The goal is a volume per atom of 8.71 Å³, within 0.60 Å³, found among 15 crystals that contain aluminium. The volume per atom of each candidate is calculated in turn with PET-OMat-S+D3(BJ) in UPET 0.3.1.

For guidance, here is the known mean atomic mass of each candidate.

| candidate | mean atomic mass (u) |
|---|---|
| Al3SbAs2 (C222_1) | 58.8 |
| Al2Ga2BP5 (R3m) | 35.9 |
| AlGaInAs3 (Cm) | 72.7 |
| ScAl3N4 (Cm) | 22.7 |
| Al3GaRu2 (C2) | 58.8 |
| GaAlN2 (P3m1) | 31.2 |
| Al2Ga2InP5 (R3m) | 46.3 |
| Al4GaInSb2As4 (Cm) | 69.6 |
| AlGa2In2P5 (C2) | 55.1 |
| AlN (WC type) | 20.5 |
| Sc2Al3InN6 (P31m) | 30.8 |
| Li3AlGa2S6 (C2) | 31.6 |
| Na4AlGaNi2F14 (C2/m) | 26.0 |
| AlGa2In3P6 (P3m1) | 58.1 |
| InAlN2 (R3m) | 42.5 |

Among crystals that contain aluminium, a higher mean atomic mass has mostly gone with a larger volume per atom in earlier results. That guides the choice here.

Candidate one is InAlN2, which gives 12.96 Å³. That is above the target. A crystal with a lower mean atomic mass should help, so Sc2Al3InN6 (30.8 u) is next, giving 12.52 Å³. The last result sits above the target. Next comes ScAl3N4, with its lower mean atomic mass of 22.7 u, and it gives 11.29 Å³. Since the result is too high, we turn to AlN, which has a lower mean atomic mass (20.5 u). It gives 8.69 Å³. This is the crystal we were looking for, so the search stops here.